**Finding the biaxial strain in the (001) plane that gives Ca2SnTeO6 (C2/m) the mean nearest-neighbour distance we want**

We run VASP with PBE on Ca2SnTeO6 (C2/m) and change the biaxial strain in the (001) plane until the mean nearest-neighbour distance lands on 2.1651 Å, within 0.0004 Å. Here the calculations cover 0, +0.5, +1 and +1.5 % and no other settings.

We start at 0 % and get 2.1563 Å.

Right now we are too low. Here the physics helps: stretching a crystal usually moves its atoms apart. That points us to +1 %, which gives 2.1622 Å.

We take a linear estimate through the last two runs: about +1.49 %. The nearest available setting, +1.5 %, gives 2.1652 Å.

Close enough: the result sits within the tolerance, so the search ends here.